# Targeting a specified volume per atom in TaNbN2 (P-6) through control of biaxial strain in the (0001) plane

At what biaxial strain in the (0001) plane does TaNbN2 (P-6) attain a volume per atom of 10.86 Å³, to within 0.02 Å³? Calculations with PBEsol in VASP 6.6.1 are used to answer this. Within this study, a crystal can be evaluated at -2.4, -1.6, -0.8 and 0 % only.

A first calculation is made at 0 % and returns 11.25 Å³. The result up to this point is too high. Given that stretching a crystal usually gives it more volume, the setting -1.6 % is examined next. It gives 10.99 Å³. The last two results, joined by a straight line, point to about -2.40 %. Calculation at the nearest available setting, -2.4 %, returns 10.86 Å³. This value satisfies the tolerance, and the search therefore ends.